Using VASP 6.6.1 with PBEsol, we determined which strain along [0001] under uniaxial stress brings the volume per atom of Zr2HfNbN4 (R3m) to 11.372 Å³, allowing a deviation of 0.006 Å³. Runs are available at -1.5, -0.75, 0, +0.75 and +1.5 % and at no other settings.

At 0 %, the calculated value is 11.345 Å³. Because stretching a crystal usually gives it more volume, a result that is too low points towards +0.75 %. The calculation at that setting gives 11.376 Å³.

As this falls within the tolerance, the search stops, having taken two runs in total. Interpolated between the calculated settings, the exact value 11.372 Å³ lies at approximately +0.653 %.